# Matching a band gap within crystals that contain indium

We search 10 crystals that contain indium for a band gap of 0.70 eV within 0.03 eV, running PBEsol in the unnamed code for one candidate after another. The shortest interatomic distance of each candidate is known from earlier calculations:

| candidate | shortest distance (Å) |
|---|---|
| In2S3 (corundum) | 2.56 |
| In2Au (Fm-3m) | 2.83 |
| InMo3Se3 (P6_3/m) | 2.59 |
| Zn3In2O6 (R3m) | 1.93 |
| InP (P4_2/mnm) | 2.53 |
| InBi (zinc blende) | 2.91 |
| InP (Pm-3n) | 2.56 |
| InSb (Cmcm) | 2.96 |
| InHO2 (Pmn2_1) | 1.07 |
| In2HgTe4 (I-4) | 2.81 |

Previous results for crystals that contain indium show shortest interatomic distance and band gap moving in opposite directions in most cases, with a larger shortest interatomic distance usually paired with a smaller band gap. This guides the selection.

For InSb, the first candidate, the calculated band gap is 0.00 eV. That is too low, so a crystal with a smaller shortest interatomic distance comes next: InP (P4_2/mnm), with a shortest interatomic distance of 2.53 Å. It gives 0.71 eV. It is the crystal that was looked for, found after two runs.